# The pressure at which SiGe2C (P3m1) reaches a chosen lattice parameter a

For SiGe2C (P3m1), the aim was to find the pressure at which the lattice parameter a reaches 3.58 Å, to within 0.01 Å. The calculations were made with GFN1-xTB in tblite. Runs are possible only at the following settings: 0, 4, 8, 12 and 16 GPa.

At 4 GPa, the first calculation gave 3.72 Å.
It is known that pressure usually shortens the lattice parameters. As the value was too high, the next run used 8 GPa, and the result was 3.67 Å.
The last two runs, joined by a straight line, suggest about 15.2 GPa. At 16 GPa, the nearest setting available, the result was 3.58 Å.
With this result the target is met within the tolerance, after three runs.

Below is a table of all the runs mentioned, kept in their original order.

| pressure (GPa) | a (Å) |
|---|---|
| 4 | 3.72 |
| 8 | 3.67 |
| 16 | 3.58 |